**A crystal with a given Debye temperature among crystals that contain germanium**

The aim is to find, among 10 crystals that contain germanium, one with a Debye temperature of 217 K ± 7 K. Candidates are calculated one by one with PET-OMat-S in UPET 0.3.1.

The table below lists the volume per atom of each candidate from earlier calculations.

| candidate | volume per atom (Å³) |
|---|---|
| Rh3Ge (Cu3Au type) | 14.2 |
| Fe2Co3Ge (P-3m1) | 11.7 |
| Cu2HgGeTe4 (I-42m) | 29.6 |
| SrCdGe (P-6m2) | 28.3 |
| CoNi6PdSi4Ge4 (Cm) | 13.2 |
| Y2AgGe2 (P4/mbm) | 21.9 |
| Co3Mo3Si2Ge2 (Pm) | 14.1 |
| BeGeAs2 (I-42d) | 20.3 |
| Si4Ge7Sn3 (R3m) | 25.2 |
| ZnGeAs2 (I-42d) | 23.6 |

Earlier results for crystals that contain germanium show that those with a larger volume per atom mostly have a lower Debye temperature. This guides the choice.

Y2AgGe2 is calculated first. The Debye temperature is 314 K. The result exceeds the target. We move to Cu2HgGeTe4, with a larger volume per atom of 29.6 Å³, and get 183 K. Linear estimate: a volume per atom of about 27.6 Å³. Nearest candidate left: SrCdGe, with 28.3 Å³. Result: 221 K. The result for SrCdGe, 221 K, lies within tolerance of the target. The search ends here.